Screening the longitudinal speed of sound of crystals of space group Pmm2

The question is which of 8 crystals of space group Pmm2 has a longitudinal speed of sound of 4.6 km/s, within 0.1 km/s. The longitudinal speed of sound is calculated with EAM in LAMMPS, one candidate at a time. The table below lists the volume per atom of every candidate, taken from earlier calculations.

```
candidate    volume per atom (Å³)
Fe5Ni4AgPt2                  12.2
Fe2Ni4PdPt                   11.9
Co6NiPt                      11.4
AgAuPd2                      15.8
Co3Ni3Cu2                    11.2
CoNiPt2                      12.8
AgPtMo2                      16.7
FeCo2Ni4Au                   11.8
```

Among crystals of space group Pmm2, a larger volume per atom mostly goes with a lower longitudinal speed of sound, according to earlier results. The search uses this trend to pick the next candidate.

Fe5Ni4AgPt2 comes first and gives 3.9 km/s. This is too low, so a crystal with a smaller volume per atom is next: Co3Ni3Cu2, with 11.2 Å³. It gives 5.4 km/s. Following a straight line through the two latest results, the target lies at a volume per atom near 11.7 Å³, so FeCo2Ni4Au (11.8 Å³), the nearest remaining candidate, is tried and gives 4.7 km/s. This is the crystal that matches 4.6 km/s, found after three runs.